This page tracks a search among 12 crystals of space group Cm that contain selenium. The goal is a formation energy of −0.274 eV/atom, give or take 0.020 eV/atom. Candidates are calculated one by one with PBEsol+D3(BJ) in SIESTA 5.4.2. For each candidate, the volume per atom is known from earlier calculations. The table lists these values.

| candidate | volume per atom (Å³) |
|---|---|
| Mg6Cd2SeS7 | 23.25 |
| Cd4SeS3 | 25.21 |
| Bi4AsTe2Se2Br | 29.38 |
| Cd4TeSeS2 | 27.29 |
| Bi4AsTeSe3Br | 28.54 |
| Zn6Cd2SeS7 | 20.69 |
| Bi4AsTe3SeBr | 30.20 |
| Cd4Te3Se | 32.04 |
| Ga2SeS | 22.04 |
| SnSeS | 22.95 |
| Cd2HgSeS2 | 25.01 |
| Cd2Hg6SeS7 | 25.20 |

For crystals of space group Cm that contain selenium, earlier results link volume per atom and formation energy. A larger volume per atom usually means a higher formation energy. The choice follows that link. The first candidate is Bi4AsTeSe3Br. Its formation energy comes out as −0.325 eV/atom. The result is below the target. The next candidate should have a larger volume per atom. We take Bi4AsTe3SeBr, whose volume per atom is 30.20 Å³, and get −0.272 eV/atom. This crystal matches the target within the tolerance. The search is done.